Finding the biaxial strain in the (001) plane at which HfSiC2 (P-4m2) reaches a target elastic constant C11

To find the biaxial strain in the (001) plane that gives HfSiC2 (P-4m2) an elastic constant C11 of 306 GPa (within 4 GPa), I ran a series of PBEsol calculations in Quantum ESPRESSO. Only the following settings can be run: -2, -1, 0, +1 and +2 %.

The first run, at -2 %, gives 360 GPa. At an end of the range, the first value was too high. There is nothing further out to try, so the search steps inward to 0 %, where the value is 322 GPa. Drawing a straight line through the last two points puts the target near +0.8 %. I used +1 %, the closest available setting, and got 303 GPa. This is within tolerance. The answer is +1 %, with 303 GPa against the target of 306 GPa, found in three runs.